To settle which strain along [110] under uniaxial stress yields a volume per atom of 11.48 Å³ for HfN (rock salt), within 0.01 Å³, a series of PBEsol calculations was run in the unnamed plane-wave code. Runs are available at -0.8, 0, +0.8 and +1.6 % and at no other settings.

At +0.8 %, the opening run comes out at 11.44 Å³. It is known that stretching a crystal usually gives it more volume. Since the value found so far is too low, the search shifts accordingly to +1.6 %, where the result is 11.48 Å³. This result is close enough to the target of 11.48 Å³, and the search stops.